Calculations with PBE in SIESTA are used to find the biaxial strain in the (0001) plane at which Li2TaNbO6 (R3) has a band gap of 3.98 eV, within 0.01 eV. No settings other than 0, +1.5, +3 and +4.5 % can be used for runs.

At +3 %, a value of 3.91 eV is obtained in the first run. A second run at +1.5 % is needed, because the first value is too low and one run gives no direction. It yields 3.98 eV. The target of 3.98 eV is thereby met within the tolerance. No further runs are needed.